The question was at which strain along [1-100] under uniaxial stress ScAlN2 (R3m) would have a phonon-limited electron mobility at 300 K across the stress of 45.1 cm²/(V s), to within 0.9 cm²/(V s). Calculations with PBEsol in Quantum ESPRESSO were used to answer it. Mobilities combine HSE06 bands (VASP) with GGA electron–phonon couplings (Quantum ESPRESSO). Calculations could be done only for the settings -0.8, 0, +0.8 and +1.6 %, and no values between or beyond these were available.

At 0 %, the first calculation gave 38.0 cm²/(V s). The value was below the target. Since one run could not show the direction, a second run was made at +0.8 %, which gave 45.0 cm²/(V s). Since this lay within the tolerance, no further runs were needed, and two runs had been made in total.